### TiN (rock salt): Fermi velocity against pressure

We search for the pressure that brings the Fermi velocity of TiN (rock salt) to 7.21 ×10⁵ m/s. The tolerance is 0.01 ×10⁵ m/s. All runs use PBE in Elk. Structure relaxation was done separately, with PBEsol. We can run at 0, 3, 6, 9 and 12 GPa. No other settings are possible.

The first run, at 6 GPa, gives 7.37 ×10⁵ m/s. This is too high. One run does not show which way to go. A second run at 12 GPa gives 7.51 ×10⁵ m/s. The last two runs, joined by a straight line, hit the target near -0.9 GPa. The closest available setting is 0 GPa, which gives 7.21 ×10⁵ m/s. This result meets the target. The search stops after three runs.